## Biaxial strain in the (0001) plane required for a target basal-plane Drude plasma energy of MoB2 (R-3m)

Calculations with PBEsol in VASP 6.6.1 determine the biaxial strain in the (0001) plane at which the basal-plane Drude plasma energy of MoB2 (R-3m) comes to 5.486 eV, within 0.006 eV. Settings other than 0, +0.5, +1 and +1.5 % are not available.

A first run at 0 % yields 5.521 eV. Since the first run, at an extreme setting, came out too high, only the settings on one side remain. Setting +0.5 % follows and gives 5.484 eV. This meets the target within the tolerance, and no further runs are needed. Exactly 5.486 eV lies at about +0.473 %, by interpolation between runs.